### The minimum direct gap of Ga2O3 (C2/m) as a function of pressure

For Ga2O3 (C2/m), the pressure is sought at which the minimum direct gap equals 2.12 eV within a tolerance of 0.02 eV. The minimum direct gap is calculated with PBE using the unnamed plane-wave code. Calculations are available only at -2, -1, 0, 0.9, 2.1, 4.5, 9, 15 and 30 GPa.

A first calculation at 0 GPa yields 2.03 eV. The value is lower than the target. To establish which way to proceed, a second calculation is performed at -2 GPa, which yields 1.93 eV.

On a linear estimate from the last two points, the target would be met at about 1.80 GPa. A run at 2.1 GPa, the nearest setting available, gives 2.13 eV. The result meets the target of 2.12 eV within the tolerance, so the search stops after three runs.